The biaxial strain in the (010) plane is sought at which the volume per atom of SnSiO4 (Cmmm) comes to 10.170 Å³, to within 0.010 Å³. Runs use rigid-ion Morse with LAMMPS. Calculations are available only at 0, +0.5, +1 and +1.5 %.

At +1.5 %, the starting point, the result is 10.332 Å³.

The last result is too high. As stretching a crystal usually gives it more volume, the next candidate is +0.5 %, whose run gives 10.163 Å³.

The result meets the target of 10.170 Å³ within the tolerance. The search is complete.